# Crystals of space group I4/mmm: crystal with a given mean nearest-neighbour distance

Task: among 15 crystals of space group I4/mmm, find one with a mean nearest-neighbour distance of 3.493 Å (tolerance 0.060 Å). Method: PBE, in VASP 6.6.1, one candidate per run. The mean atomic mass of each candidate is already known:

| candidate | mean atomic mass (u) |
|---|---|
| Ge4SnO5 | 48.92 |
| Sr3Fe2O6 | 42.78 |
| Ag3W | 126.86 |
| YPt2Si2 | 107.05 |
| Zr2TiN3 | 45.39 |
| Sc3BN4 | 25.21 |
| LaPt2Si2 | 117.05 |
| YSc2GaN4 | 38.07 |
| AuSn2 | 144.80 |
| CsNi2Se2 | 81.65 |
| Ba5CaSb2N2 | 99.83 |
| Na3ScCl4F2 | 29.37 |
| SrSnBi2 | 156.07 |
| HfTa2C3 | 96.07 |
| Sr3Ca5 | 57.91 |

In earlier results for crystals of space group I4/mmm, the mean nearest-neighbour distance is mostly larger where the mean atomic mass is higher. This is used to select among the candidates. First, Na3ScCl4F2. Result: 2.365 Å. Too low. Next candidate, higher in mean atomic mass: LaPt2Si2 (117.05 u), with 2.640 Å. The result falls short of the target. Next: SrSnBi2, whose mean atomic mass is higher (156.07 u). Result: 3.494 Å. This meets the target of 3.493 Å, so the search ends with this crystal.